The question addressed here is at which share of Al replaced by Ga the lattice parameter c of AlBAsN (P-6m2) comes to 6.5435 Å, allowing a deviation of 0.0090 Å. Calculations with PBE+D3(BJ), run in CP2K, are used to answer it. Because runs are possible only at 0, 25, 50, 75 and 100 %, any setting outside this list lies beyond what the data set can address.

Starting at 100 %, the value obtained is 6.7247 Å. The search began at one end of the settings, where the result turned out too high. Only one direction was left open after that, and the following run, at 75 %, gave 6.6725 Å. The previous step was in the right direction but too small. A run further on, at 25 %, returns 6.5710 Å. A linear estimate from the last two runs places the target near 11 %, so the next run is made at the nearest available setting, 0 %. It yields 6.5262 Å. Between the neighbouring settings 0 % and 25 % the result passes the target of 6.5435 Å, but neither of them lands within the tolerance, and no setting satisfies the search. The nearest result belongs to 0 %, with 6.5262 Å. Interpolating linearly between the two gives an estimate of about 10 %.